Using GPAW 26.7.0 with PBE, we search for the biaxial strain in the (001) plane at which the minimum direct gap of AlGa5As6 (Cm) equals 0.21 eV within 0.01 eV. Calculations are possible at -1, -0.5, 0, +0.5 and +1 %, but not at any setting in between.

Starting at −0.5 %, we obtain 0.38 eV. This lies above the target, and one point alone does not tell us which way to move. At −1 % we obtain 0.40 eV. The value moved away from the target. Trying 0 %, on the other side, gives 0.35 eV.

Not far enough yet, so the next run goes further, to +0.5 %. The result is 0.28 eV. A linear estimate from the last two runs puts the target at about +1.00 %. The nearest setting we can use is +1 %, giving 0.21 eV. The target of 0.21 eV is met within the tolerance, and the search ends here.